Which of 11 crystals of space group Cm that contain lead has a maximum zone-centre phonon frequency without LO shift of 444.6 cm⁻¹, within 20.0 cm⁻¹? The maximum zone-centre phonon frequency without LO shift is calculated with PET-MAD-S 1.6 in UPET 0.3.1, one candidate at a time.

Earlier calculations provide the bulk modulus for each candidate, as listed in the table.

| candidate | bulk modulus (GPa) |
|---|---|
| Ge5Pb3 | 48.04 |
| Si7Pb9 | 46.00 |
| Cd5Pb3Te8 | 25.57 |
| Si5GePb2 | 65.82 |
| Si3PbC4 | 177.45 |
| Ge7Pb3 | 48.44 |
| Ge7SnPb4 | 47.62 |
| Si3Ge4Pb | 66.18 |
| Si3Pb2 | 55.61 |
| Si3Ge3PbC | 85.98 |
| Si2Ge3Pb5 | 46.49 |

Earlier work on crystals of space group Cm that contain lead shows a trend. A higher bulk modulus mostly comes with a higher maximum zone-centre phonon frequency without LO shift. The next candidate is chosen with this in mind.

1. Si7Pb9 is calculated first. It gives 399.9 cm⁻¹.
2. This is too low. So a crystal with a higher bulk modulus is next: Si3Pb2, with a bulk modulus of 55.61 GPa. It gives 459.5 cm⁻¹.

This crystal meets the target of 444.6 cm⁻¹. No more candidates need testing.